## Target density of NbVC2 (P-6m2): scan over biaxial strain in the (0001) plane

Calculations with PBEsol in GPAW were run for NbVC2 (P-6m2) to find the biaxial strain in the (0001) plane giving a density of 7.13 g/cm³, within 0.01 g/cm³. Only the settings -3, -2, -1 and 0 % were accessible to the calculations.

Starting at 0 %, the calculation returned 7.06 g/cm³. The result was too low, and it is known that stretching a crystal usually lowers its density. The search therefore moved to -1 %, which gave 7.13 g/cm³. At -1 %, the value of 7.13 g/cm³ met the target of 7.13 g/cm³. In total, two runs were needed.